For AlP (zinc blende), find the share of P replaced by Sb that gives a density of 3.676 g/cm³, within 0.100 g/cm³. Method PBE, program VASP. The settings are limited to 0, 33.3, 50, 83.3 and 100 %.

First run at 100 %: 4.082 g/cm³. Since the first run already sat at an end of the range and came out too high, the search can only move the other way. 50 % gives 3.422 g/cm³. A straight line through the last two runs reaches the target near 69 %. The nearest available setting is 83.3 %, which gives 3.901 g/cm³. The search ends with no setting in tolerance. The results for the neighbouring settings 50 % and 83.3 % bracket the target of 3.676 g/cm³. 83.3 % comes closest, at 3.901 g/cm³. Interpolating linearly between them gives about 68 %.